## Target ionisation energy among films that contain arsenic

We look among 8 films that contain arsenic for an ionisation energy of 4.6 eV within 0.1 eV, calculating one candidate after another with MS2 in GPAW. Before these calculations, the structures were relaxed using PBEsol. Earlier calculations give the band gap of each candidate:

```
candidate         crystal structure                    film  band gap (eV)
K4ZnAsP(11-20)                  R3m                  11.3 Å           0.81
Cd2AsI(11-20)                   R3m                   4.5 Å           2.37
AlGaInAs3(11-20)               P3m1                   8.2 Å           1.26
AlGaAsP(010)                 Pmc2_1                  13.6 Å           1.32
Ga3SbAsP(11-20)                P3m1                   8.1 Å           0.97
GaAs(110)                         –  8 Å, As at the surface           1.16
GaAlAs2(010)                     Cm                   6.0 Å           0.41
Ga2AsP(110)                       –   8 Å, P at the surface           1.29
```

Guide: for films that contain arsenic, earlier results show a higher ionisation energy mostly where the band gap is larger. The first candidate is K4ZnAsP(11-20), with an ionisation energy of 2.8 eV. The result is too low. Cd2AsI(11-20), with the larger band gap of 2.37 eV, follows and gives 5.6 eV. The result is too high. AlGaAsP(010), with the smaller band gap of 1.32 eV, follows and gives 5.4 eV. Too high. Next is Ga3SbAsP(11-20), whose band gap is smaller (0.97 eV). Result: 5.1 eV. Result: none found. The results so far and the search rule place the wanted band gap between 0.81 eV and 0.97 eV, but no untried candidate lies in that range. Closest: Ga3SbAsP(11-20), with 5.1 eV.